At which pressure does the lattice parameter a of ZnSnSb2 (I-42d) come to 6.204 Å, within 0.007 Å? We answer this with SCAN calculations in VASP. We can only run the calculation at 0, 1, 2 and 4 GPa.

We start at 4 GPa, which gives 6.136 Å. With the value too low at this point, the physics helps: pressure usually shortens the lattice parameters. Following that, the next setting is 2 GPa, which gave 6.200 Å. This is close enough to the target of 6.204 Å, and the search ends after two runs.